At which biaxial strain in the (111) plane does the volume per atom of ZnCu (CsCl type) equal 11.61 Å³, within 0.03 Å³? LDA calculations in SIESTA are used to answer this. Runs are available at -1.5, -0.75, 0, +0.75 and +1.5 % and at no intermediate or further settings.

The run at +0.75 % is the first and gives 11.84 Å³.

So far the result is too high. From physics, stretching a crystal usually gives it more volume. Accordingly, 0 % was run next, and it gave 11.71 Å³.

A linear estimate from the last two results gives about -0.58 %. The closest setting that can be used is -0.75 %, and it gives 11.59 Å³.

The result is within the tolerance, which ends the search. In total, three runs were needed.